The question here is which of 13 crystals of space group P2/m has a volume per atom of 19.504 Å³, within 0.800 Å³. The volume per atom is calculated with PBEsol in CP2K, one candidate at a time.

Here are the candidates with their mean atomic masses, which are known in advance:

```
candidate    mean atomic mass (u)
TiGe3O8                        33
Sc2AlInN4                      36
NbCuBr2F                       67
Cr3WSb4                       103
Ti5Si3Ge2                      47
CsLuSeS                       105
CsRbSnPbCl6                    76
PdPtTe2S2                     103
CaTi2S4                        38
TaNbSe5                        96
NiIrRu2Si8                     56
LaSc2AlN4                      39
HfTi7N8                        39
```

In earlier results for crystals of space group P2/m, the ones with a higher mean atomic mass were mostly also the ones with a larger volume per atom, and that guided the order of the search.

The first candidate was PdPtTe2S2, with a volume per atom of 21.645 Å³. The result lies above the target. The next candidate was TaNbSe5, with a lower mean atomic mass of 96 u, and it gave 28.170 Å³. Against the rule of thumb, TaNbSe5 took the result further from the target. So the mean atomic mass is only part of the picture, and the search continues. Since the result is above the target, I moved to a lower mean atomic mass and took NbCuBr2F (67 u), which gave 20.092 Å³. That matches the target of 19.504 Å³ within the tolerance, so this is the crystal I was looking for. It took three runs to find it.